Here, GFN1-xTB calculations in tblite 0.8.0 locate the biaxial strain in the (100) plane that gives Ti2N (I4_1/amd) a volume per atom of 12.21 Å³ to within 0.01 Å³. Runs are possible at -1.5, -1, -0.5 and 0 % only.

The initial setting is 0 %, and the result is 12.25 Å³.

The value so far is too high. Since stretching a crystal usually gives it more volume, the search moves to -0.5 %, which gives 12.21 Å³.

The value falls within the tolerance of the target, which ends the search.